Our target is a density of 4.459 g/cm³, within 0.200 g/cm³, among 12 crystals that contain germanium. The density is calculated one crystal at a time with rev-vdW-DF2 in CP2K. We start from the known mean atomic mass of each candidate:

| candidate | mean atomic mass (u) |
|---|---|
| SrPtGe3 (I4mm) | 100.1 |
| NbW2Si5Ge (Cm) | 74.8 |
| GeSnTeSe (Pmn2_1) | 99.5 |
| GeSiC2 (R3m) | 31.2 |
| ZrGeO4 (I4_1/a) | 38.0 |
| GeSn6C5 (P3m1) | 70.4 |
| Ge5Sn (Imm2) | 80.3 |
| In3GeSbSe7 (P3m1) | 91.0 |
| HfTaGe2 (P4/mmm) | 126.2 |
| GeC (Pmma) | 42.3 |
| PdPt5SiGe2 (Amm2) | 139.5 |
| Ge2BiSbS5 (R3m) | 70.7 |

The choice is guided by earlier results for crystals that contain germanium, in which those with a higher mean atomic mass mostly have a higher density. We begin with GeSnTeSe, which gives 5.569 g/cm³. That is too high, so next we take a crystal with a lower mean atomic mass: In3GeSbSe7, whose mean atomic mass is 91.0 u. It gives 5.791 g/cm³. The result for In3GeSbSe7 moved away from the target, against the rule of thumb, so the mean atomic mass is not all that counts. We carry on with the search. Since the result is above the target, we pick NbW2Si5Ge, with a lower mean atomic mass of 74.8 u. Result: 8.632 g/cm³. The rule of thumb fails for NbW2Si5Ge, whose result moves away from the target. The mean atomic mass is not everything, so the search goes on. Since the result is above the target, we pick GeSiC2, with a lower mean atomic mass of 31.2 u. Result: 4.368 g/cm³. That is within the tolerance, so the search is over.